## Which biaxial strain in the (110) plane gives SnO2 (rutile) the wanted in-plane stress

To find the biaxial strain in the (110) plane at which SnO2 (rutile) has an in-plane stress of -6.8 GPa (within 1.0 GPa), I ran rigid-ion Morse calculations in LAMMPS. We can run the calculations at -2.4, -1.2, +1.2 and +2.4 % and at no other setting.

A first calculation at +1.2 % returns 5.8 GPa. So far the value is too high. The next setting follows from the fact that more stretching needs more tensile stress, which points to -1.2 %. Its result is -6.6 GPa. The value is acceptably close to -6.8 GPa, so no further runs are needed.